### Which of the crystals of four elements reaches a target Young's modulus

We search 10 crystals of four elements for one with a Young's modulus of 87.44 GPa within 5.00 GPa, calculating the Young's modulus with PET-OMat-S in UPET for one candidate at a time.

The table below lists the volume per atom of each candidate from earlier calculations.

| candidate | volume per atom (Å³) |
|---|---|
| Hg8Te3SeS4 (P3m1) | 31.134 |
| Ge4SnSe3S2 (R-3m) | 22.582 |
| TaWSi3Ge (Amm2) | 14.614 |
| FeCuSn2O6 (R3) | 11.945 |
| Ga2Cu2SeS3 (C2) | 19.920 |
| MgSc4CdSe8 (F-43m) | 25.770 |
| NiPd2RuSi8 (Cm) | 15.173 |
| In4SbPN2 (Cm) | 22.854 |
| La12Mg2InPb (P1) | 34.052 |
| ZrTiPb2O6 (P4mm) | 14.256 |

For crystals of four elements, earlier results link a larger volume per atom to a lower Young's modulus in most cases, which directs the search.

We start with Ge4SnSe3S2, whose Young's modulus comes out at 77.63 GPa. The value falls short of the target, and we choose Ga2Cu2SeS3, whose volume per atom is smaller at 19.920 Å³. It gives 86.70 GPa. With this result, the search finds the crystal that matches the target of 87.44 GPa.